This search goes through 8 crystals that contain indium one at a time, calculating the minimum optical phonon frequency with PBE in the unnamed code, until one reaches 70.76 cm⁻¹ within 1.00 cm⁻¹.

Previous calculations provide the bulk modulus for every candidate, listed below.

| candidate | structure | bulk modulus (GPa) |
|---|---|---|
| In4AuPt | R-3m | 68.83 |
| Y2ScInN4 | I4/mmm | 161.24 |
| In3SbP2 | I-4m2 | 49.57 |
| InP | wurtzite | 59.40 |
| InCuSe2 | I-42d | 53.39 |
| GaIn2As2P | Imm2 | 55.38 |
| Al2In2CoAu | R-3m | 73.37 |
| InBSbP | R3m | 68.75 |

For crystals that contain indium, earlier results show that a higher bulk modulus mostly goes with a higher minimum optical phonon frequency. The choice of candidate follows this.

1. The first candidate is InP, with a minimum optical phonon frequency of 52.04 cm⁻¹.
2. The result is below the target, so we moved to Al2In2CoAu, whose bulk modulus is higher at 73.37 GPa. It gives 70.38 cm⁻¹.

So this is the one, and the search is complete after two runs.